Here the question is which of 9 crystals that contain gallium gives a volume per atom of 14.6 Å³. A deviation of 0.6 Å³ is allowed. The volume per atom is calculated candidate by candidate, using PBEsol in Quantum ESPRESSO.

No calculation is needed for the mean atomic mass. It is known for every candidate, as listed.

```
candidate	mean atomic mass (u)
AlGaB2N4 (P3m1)	21.79
Al2GaSb3 (P3m1)	81.49
YGaN2 (P-4m2)	46.66
Ti2GaRh (Pmmm)	67.09
ZnAlGa3CdO8 (R3m)	38.71
Hf4GaN3 (P6_3/mmc)	103.21
NaGaO2 (P6_3/mmc)	31.18
Ga4InN5 (I-4m2)	46.37
AlGa2Sb2As (P3m1)	80.81
```

Earlier results for crystals that contain gallium show a trend. Those with a higher mean atomic mass mostly have a larger volume per atom. This guides the choice.

First comes Ga4InN5. Its result is 12.1 Å³. The result is below the target. A crystal with a higher mean atomic mass is needed. YGaN2 has a mean atomic mass of 46.66 u, and it gives 14.5 Å³. That is close enough to 14.6 Å³. So this crystal is the answer. It took two runs.